We look for a crystal among 12 crystals that contain titanium whose formation energy is -2.83 eV/atom, to within 0.07 eV/atom. Each candidate is calculated in turn with PBE, using GPAW. The following table lists the mean nearest-neighbour distance of each candidate, taken from earlier calculations.

```
candidate,structure,mean nearest-neighbour distance (Å)
HfTiTaN3,P3m1,2.1911
TiSnPb2O6,Amm2,2.0475
Ti3SiO8,Immm,1.8742
ZrTiGe2S8,Immm,2.3938
TiVSiGe,Pmm2,2.5791
TiVSi2,Cmmm,2.5271
TiCr2Ge6,C222,2.5910
TiNbSiGe,Pmmn,2.5841
TiTaGe2,R-3m,2.6009
TiAl4W,Amm2,2.6927
Ti3CN2,P-3m1,2.1289
TiZn3,Cu3Au type,2.7704
```

For crystals that contain titanium, previous results indicate that the formation energy is mostly higher where the mean nearest-neighbour distance is larger. This trend is used to choose candidates.

Starting with TiTaGe2, we obtain a formation energy of -0.21 eV/atom. Since the value is too high, the next candidate is Ti3SiO8, with a smaller mean nearest-neighbour distance of 1.8742 Å. Its result is -2.84 eV/atom. Since this is within the tolerance of the target, no further crystals need to be examined.